The task is to find the biaxial strain in the (0001) plane at which the strain normal to the plane of ScGe2SbTe5 (P3m1) reaches -1.54 %, within 0.20 %. Each run is a rev-vdW-DF2 calculation in VASP 6.6.1. Calculations can be performed at -2, -1, +1 and +2 % only.

The search starts at -2 %, where the result is 1.60 %.

-1 % is chosen next because the value is too high and a crystal that is stretched in a plane usually gets thinner across it. The calculation returns 0.79 %.

A straight line through the last two runs reaches the target at about +1.9 %. The nearest available setting is +2 %, which gives -1.63 %.

This value is close enough to the target, and the search stops here.